**Searching crystals that contain germanium for a target volume per atom**

The task: find one of 11 crystals that contain germanium whose volume per atom is 32.2 Å³, within 1.0 Å³. We calculate candidates one by one with PBE in VASP. The table gives the known mean atomic mass of each candidate.

<table>
<tr><th>candidate</th><th>structure</th><th>mean atomic mass (u)</th></tr>
<tr><td>CuGe</td><td>CsCl type</td><td>68.1</td></tr>
<tr><td>EuZnGe</td><td>P6_3/mmc</td><td>96.7</td></tr>
<tr><td>Mg2GeN3</td><td>R-3m</td><td>27.2</td></tr>
<tr><td>GaGeO4</td><td>P-6m2</td><td>34.4</td></tr>
<tr><td>Al2Ge3B3N</td><td>P4/mmm</td><td>35.4</td></tr>
<tr><td>Na3YbGeSe</td><td>Cmmm</td><td>65.6</td></tr>
<tr><td>Ge3Se2</td><td>R-3c</td><td>75.2</td></tr>
<tr><td>RbGeBi</td><td>P6_3/mmc</td><td>122.4</td></tr>
<tr><td>Tl2Ge</td><td>I4_1/amd</td><td>160.5</td></tr>
<tr><td>Ge5Sb</td><td>P-43m</td><td>80.8</td></tr>
<tr><td>CuGe</td><td>Fd-3m</td><td>68.1</td></tr>
</table>

For crystals that contain germanium, earlier results link the two properties: when the mean atomic mass is higher, the volume per atom is mostly larger. We choose candidates with this in mind.

The search begins with CuGe (CsCl type), at a volume per atom of 15.4 Å³.

The result lies below the target. The next candidate needs a higher mean atomic mass. We take RbGeBi (122.4 u) and get 32.1 Å³.

This is the crystal we are looking for, so the search ends.